To find the biaxial strain in the (0001) plane that gives WMoSe2S2 (P-6m2) a strain normal to the plane of 1.110 % (within 0.100 %), I ran Quantum ESPRESSO with LDA at several settings. The calculations can only be done at -3, -1.5, +1.5 and +3 %, so those are the values to pick from.

The starting point was +1.5 %, which gave −0.694 %.

The value so far is too low. We know that a crystal that is stretched in a plane usually gets thinner across it. So I tried −3 % next. It gives 1.439 %.

The target sits between what −3 % and +1.5 % gave. A run at −1.5 %, between them, gave 0.690 %.

The search ends without a match. The target of 1.110 % lies between the results for −3 % and −1.5 %, which are neighbouring settings. Both miss the tolerance. −3 % comes closest, with 1.439 %. A line between the two points gives about −2.3 %.